### The biaxial strain in the (11-20) plane at which Co3Ni2Si10 (R-3m) attains a specified mean nearest-neighbour distance

At which biaxial strain in the (11-20) plane does the mean nearest-neighbour distance of Co3Ni2Si10 (R-3m) reach 2.2651 Å, within 0.0020 Å? This is determined here through PBE calculations in VASP 6.6.1. Results can be obtained at -2.4, -1.6, -0.8 and 0 %. Intermediate or additional settings are not available.

The run at 0 % returns 2.2996 Å. At this stage the result is too high. It is known that stretching a crystal usually moves its atoms apart. The search therefore moves to −1.6 %, where the value is 2.2764 Å.

From the last two runs, a linear estimate puts the target at approximately −2.38 %. The nearest setting that can be used is −2.4 %, which gives 2.2641 Å. The target is thereby reached within the tolerance, which ends the search after a total of three runs.

The table below lists all runs described above, in the order in which they were carried out.

```
strain (%),mean nearest-neighbour distance (Å)
0,2.2996
-1.6,2.2764
-2.4,2.2641
```